Among 9 crystals of space group P4/mmm that contain fluorine, we look for one with a density of 6.359 g/cm³, to within 0.100 g/cm³. Calculations use PET-MAD-S 1.6 in UPET, one candidate per run. The mean atomic mass of each candidate is already known and listed below:

| candidate | mean atomic mass (u) |
|---|---|
| K2CaZnF6 | 29.76 |
| SrMgF4 | 31.32 |
| K2SnPbF6 | 51.81 |
| Hf2SeSF4 | 68.00 |
| CsKClF | 56.61 |
| BaSrF4 | 50.16 |
| CsTlF2 | 93.82 |
| CsKF2 | 52.50 |
| Na2ClF | 25.11 |

Among crystals of space group P4/mmm that contain fluorine, a higher mean atomic mass has mostly gone with a higher density in earlier results, and this guides which candidate we try. The first candidate is BaSrF4, with a density of 4.639 g/cm³. The result is below the target, which points to a crystal with a higher mean atomic mass. For CsTlF2, with a mean atomic mass of 93.82 u, the value obtained is 6.349 g/cm³. That matches the target within the tolerance. This crystal is the one we were looking for.